# Finding the strain along [001] under uniaxial stress at which YSc2GaN4 (C2/m) attains a chosen band gap

I sought the strain along [001] under uniaxial stress at which the band gap of YSc2GaN4 (C2/m) reaches 0.25 eV within 0.01 eV, using PBEsol calculations in Quantum ESPRESSO. Calculations can be carried out only at the following settings: -3.6, -2.4, -1.2 and 0 %.

I began at −1.2 % and obtained 0.33 eV.

The result is too high, but one point cannot show the direction of change, so I added a run at −2.4 %. This gave 0.25 eV. This is close enough to 0.25 eV to fall within the tolerance, so no further runs were needed.